Calculations with MACE-MPA-0 in MACE, made one candidate at a time, are used to find which of 10 crystals of space group R3m reaches an elastic constant C11 of 59.64 GPa, within 5.00 GPa.

Here are the candidates alongside their mean nearest-neighbour distance, as found in earlier calculations.

```
candidate    mean nearest-neighbour distance (Å)
Mg2Zn2TeSe3                               2.5665
Hf2CoAuSn2                                2.6216
Zr2Ti2MoC5                                2.2262
AlAgSeS                                   2.3422
GePb9                                     2.9397
Ge4Sn                                     2.5086
InAlSb2                                   2.7246
MgZn2Cd2Te5                               2.7645
Ga2InB2Sb5                                2.4689
AlGa4P5                                   2.3812
```

Among crystals of space group R3m, a larger mean nearest-neighbour distance has usually gone together with a lower elastic constant C11. That pattern steers the search.

Beginning with Zr2Ti2MoC5, we obtain an elastic constant C11 of 454.76 GPa. To bring the value down, the next choice has a larger mean nearest-neighbour distance: GePb9, at 2.9397 Å, giving 36.53 GPa. The last result is too low. Going to a smaller mean nearest-neighbour distance means MgZn2Cd2Te5, with 2.7645 Å, and its result is 60.06 GPa. This crystal is the one the search set out to find.